The aim is to find the biaxial strain in the (001) plane at which CsF (rock salt) attains a minimum direct gap of 5.650 eV, to within 0.007 eV. Calculations with PBE in Elk 10.4.9 provide the answer. All calculations start from structures that PBEsol had already relaxed. Only the settings 0, +1, +2 and +3 % enter the calculations, so the answer must come from among them.

At +1 %, the first calculation yields 5.699 eV.

This is too high, and a single run does not show which way to go, so a second run follows at +2 %. It gives 5.654 eV.

With this result inside the tolerance, the search concludes.